Tuning the minimum direct gap of Sr2ZrHfO6 (P4/mmm) by pressure

This search looks for the pressure at which Sr2ZrHfO6 (P4/mmm) has a minimum direct gap of 3.53 eV, within 0.01 eV. Each run uses WC in SIESTA. Before these calculations, all structures had been relaxed with PBEsol. Runs are available only at 0, 5, 10 and 20 GPa.

At 10 GPa, the first run gives 3.59 eV. This is too high. One run does not show which way to go, so a second run is made at 5 GPa. It gives 3.54 eV. This is within the tolerance of the target, so the search stops.